The question is at which biaxial strain in the (001) plane the volume per atom of W2MoN3 (Imm2) reaches 10.285 Å³, to within 0.020 Å³. Calculations with SevenNet 0.13.0 at the SevenNet-0 level are used to answer it. Calculations are, however, available only at -1.2, 0, +1.2 and +2.4 %, so the answer must be drawn from these settings alone.

Starting at +2.4 %, one obtains 10.618 Å³. It is known that stretching a crystal usually gives it more volume. As the result obtained so far is too high, the search moves accordingly to +1.2 %, where the value is 10.501 Å³.

On a linear estimate, the target should be met at approximately -1.0 %. The closest setting on offer is -1.2 %, and there the result is 10.281 Å³. With the target met to within the tolerance, nothing further is required.